This section follows a search for the pressure that brings the minimum direct gap of HfTi3O8 (C222) to 2.61 eV, with a tolerance of 0.01 eV, based on r2SCAN runs in VASP 6.6.1. Each structure entered these calculations after a prior relaxation with PBEsol. Runs are available at 0, 4, 8, 12 and 16 GPa and at no other settings, which means the setting in question can only be one of these.

Starting at 0 GPa, the calculation gives 2.70 eV. With the first run placed at an extreme setting and its result too high, the remaining choices all lay on one side of it. The search therefore continued with 8 GPa, and the result there was 2.65 eV. Drawing a straight line through the two most recent points puts the target at roughly 14.4 GPa, and the run at 16 GPa, the nearest available setting, yields 2.57 eV. A straight line through the last two runs reaches the target at about 12.0 GPa, so the nearest available setting, 12 GPa, is taken next and gives 2.61 eV. The result is within the tolerance of the target, which concludes the search.